I ran SevenNet-l3i5 in SevenNet to find the biaxial strain in the (0001) plane at which GaInN2 (P3m1) reaches an in-plane stress of −3.0 GPa. The tolerance was 0.6 GPa. At the moment the only settings I can compute are -2, -1, +1 and +2 %.

At +2 %, the first result is 5.2 GPa. The current value is too high. The relevant fact here is that more stretching needs more tensile stress. Following it, the next setting is +1 %. That run gives 2.7 GPa. A straight line through the last two runs reaches the target at about −1.3 %. The nearest available setting is −1 %, which gives −3.0 GPa. That is within the tolerance, so the search stops here.